## Search among crystals that contain aluminium for a crystal with a prescribed effective hole mass

We sought which of 14 crystals that contain aluminium has an effective hole mass of 0.61 mₑ, within 0.05 mₑ, calculating the effective hole mass one candidate at a time with WC in GPAW.

The following table collects the band gaps of the candidates, which are known from earlier calculations.

| candidate | structure | band gap (eV) |
|---|---|---|
| GaAlSb2 | R3m | 0.3 |
| Al3GaAs3P | Cm | 1.3 |
| AlIn3P4 | P-43m | 1.2 |
| ZnAl2S4 | spinel | 2.4 |
| AlP | wurtzite | 1.8 |
| AlGaO3 | R3c | 3.7 |
| Al2TeC | I-42d | 0.6 |
| Al2CdS4 | spinel | 2.5 |
| ScAlO3 | R3c | 4.7 |
| AlPO4 | I-4 | 5.8 |
| GaAlAs2 | R3m | 0.8 |
| ZnAlInTe2S2 | C2 | 0.9 |
| Al2SbAs | P-4m2 | 0.6 |
| AlB2AsP2 | I-4m2 | 0.5 |

The choice among the candidates is guided by earlier results for crystals that contain aluminium, in which a larger band gap mostly came with a larger effective hole mass. The first candidate is AlB2AsP2, with a calculated effective hole mass of 0.28 mₑ. Since the result falls short of the target, we moved to a larger band gap and calculated ZnAlInTe2S2 (0.9 eV), obtaining 0.29 mₑ. As the result is too low, Al3GaAs3P was taken next because of its larger band gap, 1.3 eV, and it gives 0.22 mₑ. This result for Al3GaAs3P goes against the rule of thumb, moving away from the target, and so the band gap cannot be all that matters. With the result below the target, we turned to ZnAl2S4, whose band gap of 2.4 eV is larger, and found 0.60 mₑ. The target of 0.61 mₑ is met by ZnAl2S4, with 0.60 mₑ, after four runs.